This memo sets out a search for the share of In replaced by Ga giving AlIn4As3P2 (Cm) a volume per atom of 21.7 Å³ within 0.2 Å³, using PET-OMAD-S calculations in UPET. Calculations can only be run at the following settings: 0, 25, 50, 75 and 100 %.

At 75 % the result is 22.7 Å³.

The value is above the target. With only one point the direction is unknown, so we tried 100 %, which gives 21.7 Å³. This meets the target of 21.7 Å³ within tolerance. The search is complete after two runs.